### Identification of a crystal with a specified change in volume per atom among chlorine-doped crystals

Among 16 chlorine-doped crystals, a crystal with a change in volume per atom of 1.72 % (tolerance 0.20 %) was sought. Each candidate was calculated in turn with LDA in VASP.

Values of distance to the site's neighbours for all candidates, taken from previous calculations, were as follows.

```
candidate	crystal structure	defect	mean distance to neighbours (Å)
ZnS	R3m	Cl-doped, cell of 24 atoms	2.488
Na2SiO3	Cmc2_1	Cl-doped, cell of 36 atoms	2.264
ZnCdSeS	R3m	Cl-doped, cell of 28 atoms	2.615
MgSiO3	C2/m	Cl-doped, cell of 30 atoms	2.316
MgZnCd4Se6	Pm	Cl-doped, cell of 24 atoms	2.697
Ba2SrSn3O9	P-3m1	Cl-doped, cell of 30 atoms	2.510
WMo3N4	P-6m2	Cl-doped, cell of 32 atoms	2.306
VO2	P4_2/mnm	Cl-doped, cell of 24 atoms	2.300
Mg2TiO4	P4_122	Cl-doped, cell of 28 atoms	2.413
Mg4Se3S	R3m	Cl-doped, cell of 32 atoms	2.612
ZrHfTi2O8	Cmm2	Cl-doped, cell of 24 atoms	2.445
FeH2SO5	C2/c	Cl-doped, cell of 36 atoms	1.699
Zn4SeS3	P3m1	Cl-doped, cell of 32 atoms	2.517
PdTeSe	P3m1	Cl-doped, cell of 27 atoms	2.588
WS2	P6_3/mmc	Cl-doped, +3% biaxial strain in the (0001) plane, cell of 24 atoms	2.505
Sn4SeS7	R3m	Cl-doped, cell of 24 atoms	2.739
```

Among chlorine-doped crystals, earlier data showed distance to the site's neighbours and change in volume per atom mostly moving in opposite directions: a larger distance to the site's neighbours usually meant a smaller change in volume per atom. Candidates were picked accordingly.

A first calculation for Cl-doped Mg4Se3S returned 0.18 %. With the result too low, the search moved to a smaller distance to the site's neighbours: Cl-doped ZrHfTi2O8 (2.445 Å), which gave 4.55 %. A straight line through the last two results put the target at a distance to the site's neighbours of about 2.553 Å. Of the remaining candidates, Cl-doped PdTeSe came nearest (2.588 Å) and gave 0.45 %. By linear estimate, the target corresponded to a distance to the site's neighbours of about 2.544 Å. Cl-doped Zn4SeS3 was the closest remaining match at 2.517 Å and gave 1.74 %. This crystal fulfilled the target, 1.72 %, and the search ended after four runs.